Selecting from carbon-doped crystals that contain nitrogen by substitution energy

Which of 12 carbon-doped crystals that contain nitrogen has a substitution energy of 1.852 eV, within 0.100 eV? We calculate the substitution energy one candidate at a time with PBEsol in VASP 6.6.1. The table below lists the change in volume per atom for each candidate, taken from earlier calculations.

| candidate | crystal structure | defect | change in volume (%) |
|---|---|---|---|
| ZrCdN2 | R-3m | C-doped, cell of 28 atoms | 0.48 |
| Sc3InN4 | Pmmm | C-doped, cell of 32 atoms | 0.67 |
| Sc5InN6 | P-3m1 | C-doped, cell of 36 atoms | 0.63 |
| TaN | P-62m | C-doped, cell of 36 atoms | 0.27 |
| Ti2TaWN4 | P3m1 | C-doped, cell of 32 atoms | 0.35 |
| Ti8N5 | P-4m2 | C-doped, cell of 26 atoms | 0.77 |
| AlGa5N6 | R3 | C-doped, cell of 48 atoms | 0.50 |
| ScAlN2 | R-3m | C-doped, cell of 28 atoms | 0.94 |
| Hf8N5 | P-4m2 | C-doped, cell of 26 atoms | 0.70 |
| ZrN | rock salt | C-doped, cell of 32 atoms | 0.49 |
| Mg4HfN4 | P-43m | C-doped, cell of 36 atoms | 1.06 |
| TaNbN2 | Pmm2 | C-doped, cell of 24 atoms | 0.36 |

To choose candidates, we use a trend from earlier results: among carbon-doped crystals that contain nitrogen, a larger change in volume per atom mostly comes with a higher substitution energy.

First we compute C-doped ZrCdN2 and find a substitution energy of 3.346 eV.

Too high, so we turn to a smaller change in volume per atom and pick C-doped TaN (0.27 %). The result is 1.603 eV.

A straight line through the last two results places the target at a change in volume per atom of about 0.30 %. Among the remaining candidates, C-doped Ti2TaWN4 comes nearest, with 0.35 %, and gives 1.317 eV.

The rule of thumb fails for C-doped Ti2TaWN4: its result moves away from the target. The change in volume per atom is not all that counts, and the search continues. We need a larger change in volume per atom and take C-doped TaNbN2, with 0.36 %. It returns 1.892 eV.

That matches the target 1.852 eV within the tolerance, and the search stops at this crystal after four runs.